# Screening crystals of two elements by minimum direct gap

One at a time, 14 crystals of two elements are calculated with LDA in CP2K until one has a minimum direct gap of 0.989 eV, within 0.200 eV. Below are the candidates and their already known mean atomic mass.

\begin{tabular}{lr}
\hline
candidate & mean atomic mass (u) \\
\hline
La2Se3 (R-3m) & 102.95 \\
Ca2Ge (antifluorite) & 50.93 \\
SiO2 (R32) & 20.03 \\
Ge3N4 (P6\_3/m) & 39.13 \\
Al2O3 (R3m) & 20.39 \\
MgTe (P6\_422) & 75.95 \\
BiS2 (C2/m) & 91.03 \\
Sc2O3 (C2/m) & 27.58 \\
Si2Sn (I-4m2) & 58.29 \\
Si5Ge (C2/m) & 35.51 \\
GaN (rock salt) & 41.87 \\
Bi2Se3 (Pnma) & 130.97 \\
SiGe7 (Cm) & 67.06 \\
SiSn (Cc) & 73.40 \\
\hline
\end{tabular}

In earlier results for crystals of two elements, the minimum direct gap was mostly smaller where the mean atomic mass was higher. This rule, limited to crystals of two elements, informs the selection. Starting with Al2O3, the result is 4.401 eV. Above the target, so the search moves to a higher mean atomic mass. MgTe, with 75.95 u, gives 1.546 eV. On a linear estimate the target needs a mean atomic mass of about 86.79 u. Among the remaining candidates, BiS2 is closest at 91.03 u. Its result is 1.089 eV. This crystal is the one sought. The search is complete after three runs.